**Searching crystals that contain nitrogen for a desired electronic permittivity**

Among 10 crystals that contain nitrogen, we look for one with an electronic permittivity of 9.257, within 0.200, calculating the electronic permittivity with PBEsol in Quantum ESPRESSO 7.5 for one candidate at a time. Before the calculations reported here, each structure was relaxed with PBE.

The following table collects the minimum direct gap for each candidate, as obtained in earlier calculations.

```
candidate        minimum direct gap (eV)
ScInN2 (Pmmn)                       1.80
Y2InN3 (P-3m1)                      1.94
H4NF (P6_3mc)                       6.33
BN (wurtzite)                       8.14
Sc2GaN3 (P-3m1)                     1.95
AlN (P6_3/mmc)                      3.19
ScBN2 (P3m1)                        2.04
Mg4HfN4 (P-43m)                     2.59
ScGaN2 (Pmmn)                       1.46
MgSiN2 (I-42d)                      3.57
```

Earlier results for crystals that contain nitrogen show that those with a larger minimum direct gap mostly have a lower electronic permittivity, and we use this to guide the choice among them.

First in line is AlN. Its electronic permittivity is 4.671. Since the value is too low, the next candidate should have a smaller minimum direct gap. We chose ScGaN2, with 1.46 eV, and found 9.329. That result lies within the tolerance, which makes this crystal the one sought. The search took two runs in total.